**Phonon-limited hole mobility at 300 K of BAs (zinc blende) as a function of strain along [001] under uniaxial stress**

The phonon-limited hole mobility at 300 K of BAs (zinc blende) was to be brought to 4678 cm²/(V s), within 200 cm²/(V s), by choice of the strain along [001] under uniaxial stress. The runs used PBEsol in Quantum ESPRESSO. For the mobility, the bands were fitted to HSE06 in VASP, and the electron–phonon couplings come from a GGA in Quantum ESPRESSO. Only the settings 0, +0.8, +1.6 and +2.4 % were available for the runs.

A first run at 0 % gave 2125 cm²/(V s).

After the first run at an extreme setting gave a value that was too low, the search was limited to settings on one side. The result for +1.6 % was 4301 cm²/(V s).

The step had helped but fell short, and a run further on at +2.4 % gave 5120 cm²/(V s).

Between the neighbouring settings +1.6 % and +2.4 % the result passed through 4678 cm²/(V s), but no available setting came within the tolerance. The closest result, 4301 cm²/(V s), came from +1.6 %. A linear estimate put the crossing at about +1.97 %.